Matching a desired electron affinity within films with (010) faces that contain oxygen

The question is which of 12 films with (010) faces that contain oxygen has an electron affinity of 7.243 eV, within 0.200 eV. Candidates were calculated one after another with r2SCAN using VASP 6.6.1.

Values of the band gap, obtained in earlier calculations, are available for all candidates and are listed below.

```
candidate,crystal structure,film,band gap (eV)
Bi2O3(010),P2_1/c,8.1 Å,3.0
TiSiO4(010),Cmmm,9.4 Å,1.0
Ta2O5(010),Cmmm,19.7 Å,1.4
PbO2(010),Pbcn,11.9 Å,0.5
HfGeN2O(010),Cc,12.3 Å,2.3
KTlO(010),C2/m,5.4 Å,1.1
ScIn2Cu3O6(010),C2/m,14.8 Å,0.8
NaHO(010),P2_1/m,11.8 Å,3.2
V2CdO6(010),C2/m,5.4 Å,3.0
TiO2(010),Pbca,13.8 Å,2.7
Li3Al2GaO6(010),C2/m,4.3 Å,3.1
ScOF(010),P2_1/c,10.2 Å,3.1
```

Earlier results for films with (010) faces that contain oxygen show that those with a larger band gap mostly have a smaller electron affinity. This relation was used to guide the choice of candidates. A value of 2.655 eV was obtained for the first candidate, HfGeN2O(010). Too low a result led to the choice of a crystal with a smaller band gap, namely PbO2(010) (0.5 eV), which yielded 7.131 eV. This crystal was therefore identified as the one sought, after two runs.